# Thickness of a hydrogen-capped film with (111) faces required for a given ionisation energy of Si (diamond)

Target: an ionisation energy of 4.842 eV for Si (diamond), within 0.009 eV. Variable: thickness of a hydrogen-capped film with (111) faces. Method: PBE in GPAW 26.7.0. Runs are possible only at the following settings: 6.3, 9.4, 12.5 and 15.7 Å.

The search starts at 12.5 Å, which gives 4.783 eV. Below target. To find the direction, the next run is made at 9.4 Å, which gives 4.837 eV. This is within the tolerance of the target, and the search stops after two runs.